The task is to find the biaxial strain in the (001) plane at which In2AsP (P-4m2) has a density of 5.26 g/cm³, within 0.01 g/cm³, using PBEsol in SIESTA. The choice is limited to -2.4, -1.2, 0, +1.2 and +2.4 %, since runs are possible only there.

The first result, at 0 %, is 5.14 g/cm³. -1.2 % comes next and gives 5.20 g/cm³. It was chosen because the value so far is too low and stretching a crystal usually lowers its density. By a straight line through the last two points the target lies at about -2.4 %. The run at -2.4 %, nearest to it, gives 5.26 g/cm³. This is within the tolerance, so the search ends after three runs.